**Matching a set mean nearest-neighbour distance for ScGa3O6 (Cm) by varying the biaxial strain in the (001) plane**

Runs with r2SCAN in VASP 6.6.1 are used to determine the biaxial strain in the (001) plane at which ScGa3O6 (Cm) has a mean nearest-neighbour distance of 1.9117 Å, within 0.0005 Å. Runs can be carried out at 0, +1, +2 and +3 %, and nowhere in between.

At +1 %, the first calculation gives 1.9191 Å. The value is above the target. One run alone does not indicate the direction, so a second is made at 0 %, giving 1.9224 Å.

A straight line through the last two runs reaches the target at about +3.2 %. The nearest available setting is +3 %, which gives 1.9118 Å. The result is within the tolerance, and no further runs are needed.

For reference, the runs are summarised here in the sequence in which they were made.

```
strain (%)  mean nearest-neighbour distance (Å)
1                                        1.9191
0                                        1.9224
3                                        1.9118
```